Which of 13 crystals that contain carbon has an elastic constant C44 of 166.1 GPa, within 8.0 GPa? We calculated the elastic constant C44 one candidate at a time with MACE-MPA-0 in MACE 0.3.16. From earlier calculations, the candidates have the following values of formation energy.

```
candidate           formation energy (eV/atom)
Ta4NbMoC2N4 (P3m1)                       -0.70
NbWSiC (P4/mmm)                           0.38
Hf3CN2 (P-3m1)                           -1.59
HfVC (P3m1)                              -0.48
CrC (WC type)                             0.05
TiCr2WC2 (P4mm)                          -0.35
ZnSnTeC (R3m)                             0.44
Hf2Ta3C5 (I4/mmm)                        -0.82
HfTa3C2O2 (P3m1)                         -1.03
TiMo3C4 (P-6m2)                          -0.11
HfTa2C3 (P-3m1)                          -0.82
Rb4CuIrC4 (P-3m1)                         0.10
HfTaNb2C4 (P4/mmm)                       -0.71
```

For crystals that contain carbon, earlier results show a lower elastic constant C44 mostly where the formation energy is higher, so this trend guides the search.

For Ta4NbMoC2N4, the first candidate, the elastic constant C44 is 63.9 GPa. Since the result is too low, we chose HfTa3C2O2, whose formation energy is lower at -1.03 eV/atom, and obtained 47.1 GPa. The result for HfTa3C2O2 moved away from the target, against the rule of thumb, so the formation energy is clearly not all that counts. We continued the search nonetheless. Since the result is too low, we chose Hf3CN2, whose formation energy is lower at -1.59 eV/atom, and obtained 170.2 GPa. This is within the tolerance, so the crystal sought has been found after three runs.